**Selection by mean nearest-neighbour distance within a set of crystals of four elements**

Among 10 crystals of four elements, which one has a mean nearest-neighbour distance of 2.5075 Å? The tolerance is 0.0200 Å. Candidates are calculated one after another with r2SCAN in GPAW 26.7.0.

Below, the candidates are listed with their known mean atomic mass.

```
candidate            mean atomic mass (u)
GeBi2Te2Se2 (I-4m2)                 129.1
BaCaPd4Bi4 (I4/mmm)                 143.9
ZnCd3Te2S2 (Cmm2)                    90.2
CaTiMoO6 (P312)                      31.1
MgZnPI (Pmm2)                        61.9
AlGaIn2As4 (P-42m)                   78.3
Mg2Zn2SeS3 (P3m1)                    44.3
GaIn3Sb2As2 (Pmm2)                  100.9
YMg2SbC (P4/mmm)                     54.3
Ba2ZnWSe6 (Fm-3m)                    99.8
```

Earlier results for crystals of four elements show that those with a higher mean atomic mass mostly have a larger mean nearest-neighbour distance. This trend guides the choice of candidates.

We start with MgZnPI. The calculation gives 2.4783 Å.

Too low, so we move to a higher mean atomic mass. The candidate is AlGaIn2As4, at 78.3 u. The calculation yields 2.5144 Å.

The tolerance is met by this crystal. The search took two runs in total.